The density of Ga7As3P4 (R3) is to reach 4.59 g/cm³ within 0.01 g/cm³. The biaxial strain in the (0001) plane needed is found by calculations with PET-MAD-S 1.6 in UPET. Calculations can be run at -0.5, 0, +0.5 and +1 % and at no other settings.

At 0 % the value is 4.66 g/cm³. The result is too high, and stretching a crystal usually lowers its density. The search therefore continues with +0.5 %, giving 4.62 g/cm³. A straight line through the last two runs reaches the target at about +0.88 %. The nearest available setting, +1 %, gives 4.59 g/cm³. That matches 4.59 g/cm³ within tolerance, and the search stops here, after three runs.